This section determines the share of Cu replaced by Ni at which Cu (fcc) has a Debye temperature of 384 K, to within 7 K, using PBEsol calculations in the unnamed code. I could run the calculations only at the following settings: 25, 50, 75 and 100 %.

The starting point was 75 %, where the value came out as 473 K. The value was too high. Since one run alone does not indicate the direction, a second run followed at 100 %, giving 526 K. A linear estimate from the last two results puts the target near 33 %. I used the closest available setting, 25 %, which gave 383 K. Since this value lies within the tolerance, no further runs were needed, and the search took three runs in total.